The task: find which of 8 crystals of space group Pnnm reaches a minimum direct gap of 5.314 eV, within 0.200 eV, calculating one candidate at a time with PBE0 in VASP. These calculations use structures previously relaxed with PBEsol. Known values of mean atomic mass for the candidates:

```
candidate  mean atomic mass (u)
LiAgS2                    44.73
OsS2                      84.78
RuSe2                     86.34
CaCl2                     36.99
OsSe2                    116.06
FeS2                      39.99
CaBr2                     66.63
FeSe2                     71.26
```

Earlier results for crystals of space group Pnnm show that those with a higher mean atomic mass mostly have lower values of minimum direct gap. This guides the choice.

For LiAgS2, the first candidate, the minimum direct gap is 2.239 eV.

The value is too low, so CaCl2 is tried next for its lower mean atomic mass of 36.99 u. It gives 7.757 eV.

A linear estimate from the last two results points to a mean atomic mass of about 40.42 u. The nearest remaining candidate is FeS2, at 39.99 u, which gives 3.422 eV.

Of all three runs, the one closest to the goal was that of FeS2, at 3.422 eV. By the results so far and the guiding rule, the crystal sought should have a mean atomic mass between 36.99 u and 39.99 u, yet no candidate still untried lies there, and the search ends.